The aim of this search is the pressure that brings the minimum direct gap of CdCN2 (R-3m) to 2.489 eV within 0.020 eV. All runs use LDA in PySCF 2.15.1. The starting point was a set of structures relaxed earlier with PBEsol. My runs are restricted to 0, 5, 10 and 20 GPa.

I started at 0 GPa, which gives 2.319 eV. First run: extreme setting, value too low. Remaining settings lie on one side. Run at 5 GPa gives 2.476 eV. With that, the target of 2.489 eV is met within the tolerance, after two runs in total.